Calculations with r2SCAN, run in VASP, are used to find the pressure that gives NaAuTe4 (P2/c) a density of 6.0 g/cm³ within 0.1 g/cm³. Runs can be carried out at the following settings only: 0, 2, 4 and 8 GPa.

The search begins at 2 GPa, with a result of 6.6 g/cm³. As pressure raises the density, and the present result is too high, the setting 0 GPa lies on the appropriate side. Its run gives 6.0 g/cm³. This value meets the tolerance, and no further runs are needed.